We seek the pressure that brings the mean nearest-neighbour distance of AlP (zinc blende) to 2.3408 Å, within 0.0006 Å, using LDA calculations in ABINIT. The admissible settings are 0, 0.5, 1 and 1.5 GPa, and no others.

Run 1 (0.5 GPa): 2.3455 Å. Result so far: too high. Known relation: pressure usually brings the atoms closer together. Next setting accordingly: 1 GPa. Value: 2.3412 Å. This is within the tolerance, and the search ends.